# Finding the strain along [1-100] under uniaxial stress that gives W2MoN3 (P-6m2) its target mean nearest-neighbour distance

At which strain along [1-100] under uniaxial stress does the mean nearest-neighbour distance of W2MoN3 (P-6m2) hit 2.1665 Å, within 0.0007 Å? We find out by running MACE-MPA-0 calculations in MACE. The choice is restricted to the settings we can actually run, which are -3, -2, -1 and 0 %.

We start at 0 % and get 2.1677 Å. So far the result is too high. We know that stretching a crystal usually moves its atoms apart, so that points to -1 % as the next setting. It gives 2.1644 Å. Between -1 % and 0 % the result crosses 2.1665 Å, but there is no setting in between, and neither end is close enough. We report 0 %, which gives 2.1677 Å. A linear estimate places the target near -0.4 %.